Calculations with PBEsol, performed in VASP for one candidate at a time, are used to find which of 9 crystals that contain aluminium has a band gap of 1.3 eV to within 0.1 eV. For each candidate, the formation energy is available from earlier calculations. The values are as follows.

```
candidate                 formation energy (eV/atom)
Al2GaBAs4 (Pmm2)                              -0.159
AlGa2N3 (Pm)                                  -0.911
TaMnAl10 (P312)                               -0.157
LiZn2Al2 (P4/nmm)                              0.018
Al6CuPt (P-6m2)                               -0.230
AlNi (P3m1)                                   -0.267
ScAl2InO6 (I-42m)                             -2.713
Al6Cu2Ru (P-3m1)                              -0.215
YAlO3 (cubic perovskite)                      -3.343
```

The choice of candidates is guided by earlier results for crystals that contain aluminium, in which a higher formation energy mostly accompanies a smaller band gap. Starting with Al6CuPt, one obtains a band gap of 0.0 eV. This is too low, so a crystal with a lower formation energy is taken next. The choice is AlGa2N3, with a formation energy of -0.911 eV/atom, and it gives 2.4 eV. The last two results, joined by a straight line, point to a formation energy of about -0.599 eV/atom. Calculation for the nearest remaining candidate, AlNi with -0.267 eV/atom, returns 0.0 eV. On the basis of the results so far and the rule that guided the search, the wanted crystal should have a formation energy between -0.911 eV/atom and -0.267 eV/atom. None of the remaining untried candidates lies in that range, so the search ends here without a match. The closest result was that of AlGa2N3, with 2.4 eV.